The density of InPt3 (Cu3Au type) should come to 18.92 g/cm³, within 0.01 g/cm³. The question is which biaxial strain in the (001) plane achieves this. Runs with LDA in GPAW are used to find out. Only -1.5, -1, -0.5 and 0 % can be used. Other settings are not available for runs.

The opening run uses 0 %. It yields 18.72 g/cm³. So far the result is too low. Since stretching a crystal usually lowers its density, the search moves to -1 %. That run gives 18.85 g/cm³. The last two runs suggest, on a straight line, a setting of about -1.54 %. The nearest available one is -1.5 %. At -1.5 %, the value is 18.92 g/cm³. This lies within the tolerance. The search took three runs.

The following table gathers every run from the text. Each appears in the order it was made.

```
strain (%)	density (g/cm³)
0	18.72
-1	18.85
-1.5	18.92
```